Which of these 13 crystals that contain indium has a phonon-limited resistivity at 300 K of 15.97 μΩ cm, within 0.70 μΩ cm? We find out by running PBEsol in the unnamed plane-wave code on one candidate at a time.

Here is the Drude plasma energy for each candidate, taken from earlier calculations.

```
candidate	Drude plasma energy (eV)
InPd (CsCl type)	7.81
InAuPdSb (P3m1)	5.93
InCu5 (R32)	7.89
InCuAu2 (P4/mmm)	8.41
InNiAu2 (P4/mmm)	5.87
InAuPd2 (P-3m1)	5.94
In3Au2 (P-3m1)	7.39
InAuPtSn (P3m1)	7.04
InCd2N (R-3m)	5.11
In4NiAg (P4/mmm)	6.94
InAu2Sb (P-6m2)	6.42
BaIn2AuGe (I4mm)	4.29
InAu2SnSb (P3m1)	7.40
```

If we look at earlier results for crystals that contain indium, a higher Drude plasma energy mostly comes with a lower phonon-limited resistivity at 300 K. We choose the next candidate with that in mind.

We try InCu5 first and find 4.29 μΩ cm. Since we're below the target, we try InAu2Sb, with its lower Drude plasma energy of 6.42 eV. It gives 14.24 μΩ cm. Fitting a straight line to the last two results, we land at a Drude plasma energy of roughly 6.16 eV. Among those left, InAuPd2 is closest with 5.94 eV, and it gives 8.71 μΩ cm. That goes against the rule of thumb: InAuPd2 takes us away from the target. Clearly Drude plasma energy isn't the whole story, so we continue. Since we're below the target, we try InCd2N, with its lower Drude plasma energy of 5.11 eV. It gives 40.00 μΩ cm. We take a linear estimate through the last two results: a Drude plasma energy of about 5.75 eV. The best match left is InNiAu2, at 5.87 eV, which gives 16.25 μΩ cm. That is the one we want, so we stop the search after five runs.